Using PBE in VASP, we calculate the lattice parameter c of Ba2ZrTiSe6 (Pmm2) at several settings of the pressure, looking for the one that gives 5.17 Å within 0.01 Å. Runs are available at 0, 1.5, 3 and 6 GPa and at no other settings.

To begin, we try 0 GPa. The result is 5.28 Å. A value that is too high can be corrected with some basic physics: pressure usually shortens the lattice parameters. So we move to 1.5 GPa. This gives 5.22 Å. Drawing a straight line through the last two results, we expect the target near 2.7 GPa. We run at 3 GPa, the closest setting we can use, and get 5.17 Å. That result is close enough to 5.17 Å, and we can stop.